At which biaxial strain in the (001) plane does the mean nearest-neighbour distance of YScAl2N4 (P2/m) reach 2.1558 Å, within 0.0008 Å? We answer this with SevenNet-0 calculations in SevenNet 0.13.0. The choice is limited to -1.5, -1, -0.5 and 0 %, the only settings at which runs can be made.

The first run, at 0 %, gives 2.1661 Å. The value is too high. Since stretching a crystal usually moves its atoms apart, the next setting to try is -0.5 %, which gives 2.1606 Å. Draw a straight line through the last two results: it hits the target near -0.94 %. The nearest setting we can use is -1 %, and it gives 2.1553 Å. That is close enough to 2.1558 Å, so we stop.